Progress report: searching crystals of space group Immm that contain fluorine for a given formation energy

The question is which of 8 crystals of space group Immm that contain fluorine has a formation energy of −2.225 eV/atom, within 0.020 eV/atom. I answer it by calculating the candidates one after another with PBE in VASP 6.6.1.

The mean atomic mass of each candidate is already known and is listed below.

| candidate | mean atomic mass (u) |
|---|---|
| MgCd3F8 | 42.8 |
| AlInCu2F8 | 35.1 |
| Li3Ag2F5 | 33.2 |
| MgZn3F8 | 31.0 |
| Na3Ag2F5 | 38.0 |
| AlFeF5 | 25.4 |
| Cs2CdClF3 | 67.2 |
| MgMn3F8 | 28.4 |

I used a trend from earlier results for crystals of space group Immm that contain fluorine. Those with a higher mean atomic mass mostly also have a higher formation energy. The first calculation, for Na3Ag2F5, gives −2.004 eV/atom. The value is above the target. I therefore chose MgMn3F8, with its lower mean atomic mass of 28.4 u, and got −2.662 eV/atom. Drawing a straight line through the two latest results suggests a mean atomic mass of roughly 34.8 u. The closest remaining crystal is AlInCu2F8, at 35.1 u, which yields −2.239 eV/atom. With −2.239 eV/atom for AlInCu2F8, the target of −2.225 eV/atom is met. In all I made three runs.